# Control of minimum direct gap in HfS2 (single layer) by strain along the line at right angles to a shortest lattice vector under uniaxial stress

We determine, with LDA calculations in FLEUR MaX-R8.1, the strain along the line at right angles to a shortest lattice vector under uniaxial stress that brings the minimum direct gap of HfS2 (single layer) to 1.82 eV within 0.01 eV. All calculations start from structures relaxed with PBEsol. Calculations are available only at 0, +0.75, +1.5 and +3 %.

We start at 0 %, which gives 1.87 eV.
The value from the first run, at the end of the range, is too high. The search therefore continues on the one remaining side with +1.5 %, which yields 1.76 eV.
A linear estimate from the last two runs places the target near +0.68 %. The closest setting that can be run is +0.75 %, and it gives 1.82 eV.
This run is within the tolerance, and the search concludes after three runs.

The following table collects every run described above, ordered as they were carried out.

```
strain (%)  minimum direct gap (eV)
0                              1.87
1.5                            1.76
0.75                           1.82
```